## A search among crystals of four elements for a prescribed maximum zone-centre phonon frequency without LO shift

Among 13 crystals of four elements, one with a maximum zone-centre phonon frequency without LO shift within 20.0 cm⁻¹ of 912.0 cm⁻¹ is sought. Calculations are performed with PET-OMat-S in UPET for a single candidate at a time. Values of the mean nearest-neighbour distance from earlier calculations are listed below for all candidates.

| candidate | mean nearest-neighbour distance (Å) |
|---|---|
| Ga4SbAs2P (Pmm2) | 2.466 |
| Al6Co2AgIr3 (P-3m1) | 2.540 |
| YSc3AlN5 (R3m) | 2.241 |
| MgIn2Se2S2 (C2) | 2.527 |
| HfFe2PbO6 (R3) | 2.050 |
| La2CoPdSi4 (Amm2) | 2.552 |
| Mg2ZnTeSe2 (P-3m1) | 2.784 |
| In2Co3Pd3Sb2 (Pmm2) | 2.586 |
| TiCrSiC (R3m) | 2.159 |
| KHf2BiO6 (Amm2) | 2.146 |
| YMgAuPb (F-43m) | 3.132 |
| Zr3Ti3SiGe2 (P-62m) | 2.690 |
| Si2GeSnN4 (I-4) | 1.941 |

Among crystals of four elements, a larger mean nearest-neighbour distance has in earlier results mostly gone with a lower maximum zone-centre phonon frequency without LO shift, and the selection is guided accordingly.

The first calculation, for Ga4SbAs2P, gives 331.8 cm⁻¹.

As the result falls short of the target, the next candidate should have a smaller mean nearest-neighbour distance. Si2GeSnN4, at 1.941 Å, is chosen and yields 923.6 cm⁻¹.

The search among the crystals is therefore complete, with this crystal meeting the target of 912.0 cm⁻¹.